## TiO2 (I4_1/amd): reaching a target minimum direct gap by varying the thickness of a film with (001) faces

Search for TiO2 (I4_1/amd): at what thickness of a film with (001) faces is the minimum direct gap equal to 1.90 eV, within 0.02 eV? Each run is a PBE calculation in GPAW. Runs are available only at 4.9, 7.3, 9.7 and 12.1 Å.

At 4.9 Å, the first run gives 2.14 eV. Since the first value was too high and came from an end setting, the search can only move one way. It moves to 9.7 Å, which gives 1.81 eV. The runs at 4.9 Å and 9.7 Å are on either side of the target. The next one is at 7.3 Å and gives 1.89 eV. That is close enough to 1.90 eV. Search done after three runs.